**Search over share of Te replaced by Cl for a prescribed lattice parameter c of ScSbTe2Se (R3m)**

At which share of Te replaced by Cl does ScSbTe2Se (R3m) attain a lattice parameter c of 30.4713 Å, within a tolerance of 0.0600 Å? Calculations with PBE+D3(BJ) in VASP 6.6.1 are used to answer this. The set of admissible settings is restricted to 0, 7.14, 12.5 and 25 %.

A first calculation is carried out at 0 %. It gives 29.2086 Å. At the extreme setting used first, the computed value is too low. The remaining settings lie on a single side, and 7.14 % is taken next. It gives 29.3706 Å. The direction of the last step was correct, though the target was not yet reached. A run at 12.5 %, further along, yields 29.4680 Å. Since the previous step moved toward the target without reaching it, the setting is advanced to 25 %, where the result is 30.4957 Å. This is sufficiently close to 30.4713 Å, and the search concludes at this point.